A search among crystals of space group P4mm for a specified mean nearest-neighbour distance

Which of 14 crystals of space group P4mm has a mean nearest-neighbour distance of 2.12 Å, within 0.03 Å? The mean nearest-neighbour distance is calculated for one candidate at a time with r2SCAN+rVV10 in VASP.

The candidates and their mean atomic mass, which is already known, are given below.

```
candidate   mean atomic mass (u)
CdPbSe2                    119.4
ZnCd2Sn3O6                  61.9
ZnSn3O4                     60.7
In2BiSb                    140.1
Zn2CdSn3O6                  57.9
GePbSe2                    109.4
CdGeSe2                     85.7
MgCdGe2O4                   43.2
MgSnO3                      38.2
CdSnSe2                     97.3
MnFeCo3Ni3                  58.0
CdGeO2                      54.3
FeCo3Ni3Pt                  75.5
MgSn5Se6                    91.0
```

Earlier results for crystals of space group P4mm show that those with a higher mean atomic mass mostly also have a larger mean nearest-neighbour distance. This relation guides the choice of the next candidate.

1. The search starts with MgCdGe2O4, and the result is 2.05 Å.
2. The result is too low, so a crystal with a higher mean atomic mass is taken next: CdGeO2, with a mean atomic mass of 54.3 u. It gives 2.07 Å.
3. A straight line through the last two results puts the target at a mean atomic mass of about 82.1 u. Of the remaining candidates, CdGeSe2 comes closest (85.7 u), and it gives 2.73 Å.
4. A linear estimate places the target at a mean atomic mass of about 56.7 u. The closest remaining choice, Zn2CdSn3O6 with 57.9 u, returns 2.12 Å.

With this result inside the tolerance, the crystal is identified and the search stops.